Which of 10 crystals of space group I4mm has a density of states near the Fermi level of 0.096 states/eV per atom, within 0.010 states/eV per atom? Candidates are calculated one at a time with RPBE in Quantum ESPRESSO 7.5. The geometries used here come from an earlier relaxation with PBEsol. Already available for every candidate is the mean atomic mass, listed here.

```
candidate  mean atomic mass (u)
TiNbSn2O6                 47.42
Ti2VMo2N5                 40.86
W2MoSi5Ge                 75.19
Hf2Ti2VN5                 57.37
Ti2Ta2VN5                 57.86
NbW2Si5Ge                 74.85
Ti2VW2N5                  58.44
AlFeMo                    59.59
Ti2Nb2VN5                 40.25
TiW2Si5Ge                 69.84
```

Previous data on crystals of space group I4mm link a higher mean atomic mass to a lower density of states near the Fermi level in most cases, and that steers which candidate comes next.

Starting with Ti2VMo2N5, the result is 0.492 states/eV per atom.

Above target, so the next pick is TiW2Si5Ge, whose mean atomic mass, 69.84 u, is higher. Result: 0.234 states/eV per atom.

The result lies above the target, so the search moves to a higher mean atomic mass. W2MoSi5Ge, at 75.19 u, gives 0.099 states/eV per atom.

Close enough to 0.096 states/eV per atom. This crystal is the one, found after three runs.